The target was a minimum direct gap of 0.683 eV, with a tolerance of 0.060 eV, and the candidates were 13 crystals that contain tellurium. Each run used PBE+D3 in Quantum ESPRESSO and covered a single candidate. The table below listed the candidates with their mean atomic mass, which was known before the search began.

| candidate | structure | mean atomic mass (u) |
|---|---|---|
| Zn5CdTe6 | P3m1 | 100.4 |
| Cd4HgTe5 | Imm2 | 128.8 |
| Zn3CdTe4 | P-43m | 102.4 |
| La2TeS2 | I4/mmm | 93.9 |
| ZnCdTe2 | P-4m2 | 108.2 |
| Zn4HgTe5 | Imm2 | 110.0 |
| MgZnCdTe3 | P3m1 | 97.5 |
| Al4Te2SeS | P3m1 | 59.3 |
| MgZnTe2 | P-4m2 | 86.2 |
| Cd2TeSe | R3m | 107.8 |
| Bi2Te3 | R-3m | 160.2 |
| ZnPbTe2 | P-4m2 | 131.9 |
| CaTe | rock salt | 83.8 |

For crystals that contain tellurium, earlier results indicated that a higher mean atomic mass mostly went with a smaller minimum direct gap. We used this to choose among the candidates.

1. For the first candidate, ZnCdTe2, the calculation gave 0.864 eV.
2. Since the last result was too high, a candidate with a higher mean atomic mass was taken. For Cd4HgTe5 (128.8 u), 0.345 eV was obtained.
3. A straight line through the last two results put the target at a mean atomic mass of about 115.4 u. Of the remaining candidates, Zn4HgTe5 came nearest, at 110.0 u, and gave 0.676 eV.

The result was within the tolerance of the target, which identified this crystal as the one sought.